Searching among crystals that contain oxygen for a given density

The task: find which of 16 crystals that contain oxygen reaches a density of 8.61 g/cm³, within 0.30 g/cm³, calculating one candidate at a time with r2SCAN in the unnamed plane-wave code. For all candidates the mean atomic mass is known beforehand:

\begin{tabular}{lrr}
\hline
candidate & structure & mean atomic mass (u) \\
\hline
CoSnO3 & R-3 & 45.1 \\
YMgScO4 & Aem2 & 31.7 \\
Ag4SO & P-43m & 79.9 \\
TiNbO4 & Cm & 34.1 \\
Y2O3 & R3m & 45.2 \\
BaCa3Ti4O12 & Im-3m & 32.1 \\
Al2Cu2S3O & Pm & 36.7 \\
Na2H6SeSO10 & P1 & 16.2 \\
MgZnO2 & Cm & 30.4 \\
Ta2O5 & C2/c & 63.1 \\
Zn2HgO3 & R-3m & 63.2 \\
Sr2Sb2S3O2 & C2/m & 60.8 \\
CeO2 & fluorite & 57.4 \\
Sc2Ge2O7 & C2/m & 31.6 \\
MgO & Pm-3n & 20.2 \\
Zr3TiO8 & I-42m & 37.5 \\
\hline
\end{tabular}

Among crystals that contain oxygen, a higher mean atomic mass mostly goes with a higher density, according to earlier results. The search uses this.

1. First comes MgZnO2, which gives 4.28 g/cm³.
2. Too low. Moving to a higher mean atomic mass, the next candidate is Zn2HgO3 (63.2 u), which yields 8.73 g/cm³.

The search therefore ends here with the crystal sought.